## Finding a crystal with a set elastic constant C44 among crystals that contain bismuth

Which of 8 crystals that contain bismuth reaches an elastic constant C44 of 13 GPa, within 2 GPa? We answer this with SevenNet-l3i5 in SevenNet, calculating one candidate at a time.

Each candidate already has a mean nearest-neighbour distance from earlier calculations. The table collects these values.

\begin{tabular}{lrr}
\hline
candidate & structure & mean nearest-neighbour distance (Å) \\
\hline
AlIn3Bi2P2 & R3m & 2.694 \\
ZnAlCu12Bi2 & P-6m2 & 2.589 \\
TiAlBi2O6 & R3 & 2.020 \\
Sc2AlBiO6 & P-6m2 & 2.053 \\
PbBiO3 & cubic perovskite & 2.366 \\
Li5Bi & R32 & 3.040 \\
Sc2RuBiO6 & R3 & 2.090 \\
GaBiO3 & P6\_3/mmc & 2.038 \\
\hline
\end{tabular}

Among crystals that contain bismuth, a larger mean nearest-neighbour distance mostly goes with a lower elastic constant C44, according to earlier results. The search uses this to pick candidates. The first candidate is GaBiO3, with an elastic constant C44 of 81 GPa. To bring the value down, the next candidate is Li5Bi, with a larger mean nearest-neighbour distance of 3.040 Å. It gives 8 GPa. That is too low, so the next candidate has a smaller mean nearest-neighbour distance: AlIn3Bi2P2, at 2.694 Å. It gives 12 GPa. The answer is AlIn3Bi2P2, which gives 12 GPa and so meets the target.